## Search among crystals of space group P-6m2 for a given bulk modulus

Which of the 11 crystals of space group P-6m2 reaches a bulk modulus of 82.5 GPa, within 7.0 GPa? To answer this, MACE-MPA-0 calculations in MACE 0.3.16 are run for one candidate at a time. Earlier calculations give the mean nearest-neighbour distance of each candidate, as listed below.

```
candidate   mean nearest-neighbour distance (Å)
Gd2Se2S                                  2.8021
TaV3C4                                   2.0284
VW4C5                                    2.1706
CoNiPd                                   2.4560
LiScO2                                   2.0649
MgAg6P4                                  2.6778
Mn3Fe3GeSn                               2.5444
Ni3SnBi                                  2.5244
Ni2Ir2SiGe                               2.4272
AlCo2Ag                                  2.5295
ZrVN2                                    2.1520
```

The choice draws on earlier results for crystals of space group P-6m2: those with a larger mean nearest-neighbour distance mostly show a lower bulk modulus. The search opens with Gd2Se2S, which gives 60.7 GPa. The value lies below the target, so the search turns to a smaller mean nearest-neighbour distance and takes MgAg6P4, at 2.6778 Å. This gives 78.6 GPa. Thus the crystal being looked for is found after two runs.